### Which biaxial strain in the (0001) plane gives SiC (R3m) the wanted density

The question was at which biaxial strain in the (0001) plane the density of SiC (R3m) reached 2.98 g/cm³, within 0.01 g/cm³. We answered it with PET-OMat-S calculations in UPET. The available settings were 0, +1.2, +2.4 and +3.6 %. No others could be used.

A first run at 0 % came out at 3.18 g/cm³. So far the result was too high. It is known that stretching a crystal usually lowers its density. That pointed to +1.2 % as the next setting. The run gave 3.11 g/cm³. We drew a straight line through the last two results. It hit the target near +3.4 %. We ran the closest setting, +3.6 %, and got 2.98 g/cm³. That met the tolerance. The search was over after three runs.

All runs described above are collected here, in the order in which they were done.

| strain (%) | density (g/cm³) |
|---|---|
| 0 | 3.18 |
| 1.2 | 3.11 |
| 3.6 | 2.98 |